## Finding a suitable transverse speed of sound among crystals that contain platinum

We ask which of 12 crystals that contain platinum has a transverse speed of sound of 3.05 km/s, within 0.06 km/s. The transverse speed of sound is calculated with r2SCAN in the unnamed plane-wave code, one candidate at a time. The table below lists the mean atomic mass of each candidate, which is already known.

| candidate | structure | mean atomic mass (u) |
|---|---|---|
| Cu3Pt | Cu3Au type | 96 |
| CoPtBr6 | R-3 | 92 |
| Pd3PtSi4 | Pm | 78 |
| CrPdPt3 | Cm | 149 |
| Ti2CrPt | Heusler | 86 |
| Al3CuPt | P3m1 | 68 |
| Ti2Pt2SiGe | P-4m2 | 98 |
| Ag3Pt | Cu3Au type | 130 |
| PtRhMo2 | P4mm | 122 |
| PdPt3Si4 | Pm | 100 |
| ZrPtRuSi2 | I-4m2 | 89 |
| Ga2Pt | antifluorite | 112 |

For crystals that contain platinum, earlier results indicate that the transverse speed of sound is mostly lower where the mean atomic mass is higher. This relation helps in choosing which candidate to try.

For Ga2Pt, the first candidate, the calculated transverse speed of sound is 1.48 km/s.

This is too low, so a crystal with a lower mean atomic mass is chosen next: Al3CuPt, with a mean atomic mass of 68 u. It gives 3.31 km/s.

Fitting a straight line to the last two results places the target at a mean atomic mass of about 74 u. Among those left, Pd3PtSi4 with 78 u comes closest, and the calculation returns 2.91 km/s.

Taken together, the results so far and the rule that guided the search place the wanted crystal at a mean atomic mass between 68 u and 78 u. None of the untried candidates falls in that range, so the search ends here without a match. The closest result came from Pd3PtSi4, with 2.91 km/s.